Among 11 point defects in crystals that contain selenium, a crystal is sought whose defect formation energy equals 2.7 eV to within 0.1 eV. Candidates are calculated one after the other with LDA in the unnamed plane-wave code.

The table below gives, for each candidate, the maximum shift of a host atom from earlier calculations.

```
candidate	crystal structure	defect	max. shift of a host atom (Å)
ZnCu2GeSe4	I-4	Ge vacancy, cell of 31 atoms	0.190
SnPbSeS	–	Pb-on-Se antisite, sheet, cell of 36 atoms	0.379
AlGaCu2Se4	I-4	Al vacancy, cell of 39 atoms	0.193
GeSnSeS3	C2/m	S-on-Ge antisite, cell of 24 atoms	0.044
Hg8Te2Se3S3	P3m1	Se-on-S antisite (site 1 of 3), cell of 48 atoms	0.137
In4SeS5	C2	Se-on-S antisite (site 3 of 3), cell of 40 atoms	0.106
Mg3Cd5Te6Se2	R3m	Se vacancy (next to 4 Cd), cell of 47 atoms	0.807
Bi3Sb3Te5Se4	–	Se vacancy (next to 2 Bi and 4 Sb), sheet, cell of 29 atoms	0.202
HgPt2Se3	P-3m1	Hg vacancy, cell of 35 atoms	0.047
Cr2CuSe4	spinel	N interstitial, cell of 29 atoms	0.740
Mg4P2Se	P4/mmm	P-on-Se antisite, cell of 28 atoms	0.095
```

The choice is guided by earlier results for point defects in crystals that contain selenium, in which those with a larger maximum shift of a host atom mostly also have a higher defect formation energy.

Starting with the N interstitial in Cr2CuSe4, the calculation gives a defect formation energy of 1.6 eV. As the value falls short of the target, the next candidate is chosen with a larger maximum shift of a host atom. This is the Se vacancy in Mg3Cd5Te6Se2 (0.807 Å), which yields 2.7 eV. The search is complete, since this crystal meets the target, 2.7 eV.